Determination of the strain along [110] under uniaxial stress at which Li3Sb (Fm-3m) attains a prescribed volume per atom

For Li3Sb (Fm-3m), the strain along [110] under uniaxial stress is sought at which the volume per atom amounts to 17.11 Å³, with a tolerance of 0.02 Å³. Calculations with PBEsol in ABINIT serve to find it. The settings open to calculation are restricted to -1.6, -0.8, 0, +0.8 and +1.6 %.

At +1.6 %, the first run yields 17.28 Å³.

The value obtained so far is too high. Since stretching a crystal usually gives it more volume, the next run is made at 0 %, which gives 17.11 Å³. This value lies within the tolerance of the target, so the search is concluded after two runs.